The goal is an effective hole mass of 0.20 mₑ, within 0.02 mₑ. The candidates are 10 crystals that contain selenium. We calculate them one after the other with LDA, using SIESTA 5.4.2. Earlier calculations give the band gap of each candidate. The table lists them.

| candidate | band gap (eV) |
|---|---|
| NaIn2CuTe2Se2 (C2) | 0.35 |
| Mg3CdTe2SeS (Pmm2) | 1.51 |
| ZnSe (R3m) | 1.38 |
| HfAg4Se2S2 (P-42_1m) | 1.17 |
| Cd6SeS5 (P3m1) | 0.79 |
| Zn2TeSe (P3m1) | 0.53 |
| Mg5Se4S (Immm) | 1.79 |
| Mg2Zn3CdTe2Se4 (Cm) | 0.89 |
| AlGa3In4Se5S3 (Pm) | 0.68 |
| GaIn3Se2S2 (P3m1) | 0.35 |

Which candidate comes next? For crystals that contain selenium, earlier results help. A larger band gap there mostly means a larger effective hole mass.

Candidate 1 is NaIn2CuTe2Se2. We get an effective hole mass of 0.15 mₑ.

The result is too low, so we go to a larger band gap. The next candidate is Zn2TeSe (band gap 0.53 eV). We get 0.20 mₑ.

This value is close enough to 0.20 mₑ. We have found our crystal.